At which strain along [0001] under uniaxial stress does RhPb (P6/mmm) attain a mean nearest-neighbour distance of 2.8034 Å, to within 0.0009 Å? This was determined from r2SCAN calculations performed with GPAW. Calculations are available only at the following settings: 0, +0.5, +1 and +1.5 %.

The search started at 0 % with a result of 2.7919 Å. It is known that stretching a crystal usually moves its atoms apart. As the value so far was too low, the search moved to +0.5 %, where the result was 2.7978 Å. A straight line through the last two runs reaches the target at about +0.97 %. The nearest available setting, +1 %, gives 2.8038 Å. This lies within the tolerance of the target value, and the search therefore stops here.